Screening crystals of space group P-43m that contain phosphorus for a prescribed lattice parameter a

Which of the 10 crystals of space group P-43m that contain phosphorus has a lattice parameter a of 6.030 Å? A result within 0.030 Å is accepted, and the lattice parameter a is obtained for each candidate separately from PBE calculations in the unnamed plane-wave code.

The following table gives the known mean atomic mass of every candidate.

```
candidate,mean atomic mass (u)
AlIn3P4,62
In4AsP3,78
Al3BP4,27
Zn3As2P4,52
Al3GaP4,34
Na4Zn4AsP3,43
In4P3N,71
Cd3Sb2P4,78
Y3ZnTlP4,73
Li4Zn4As3P,45
```

For crystals of space group P-43m that contain phosphorus, earlier results indicate that the lattice parameter a is mostly larger where the mean atomic mass is higher. This trend is used in choosing the next candidate.

1. The first candidate chosen is Li4Zn4As3P. Its lattice parameter a is calculated as 5.911 Å.
2. Since the result falls short of the target, the next candidate should have a higher mean atomic mass. Zn3As2P4 is chosen (52 u), and 5.730 Å is obtained.
3. For Zn3As2P4, the value departs from the target instead of approaching it, which shows that the mean atomic mass is not the only factor. The search goes on. Since the result falls short of the target, the next candidate should have a higher mean atomic mass. In4P3N is chosen (71 u), and 5.730 Å is obtained.
4. A value below the target calls for a crystal with a higher mean atomic mass. The choice falls on In4AsP3 (78 u), which yields 6.014 Å.

Since the target of 6.030 Å is met within the tolerance, this crystal is taken as the answer.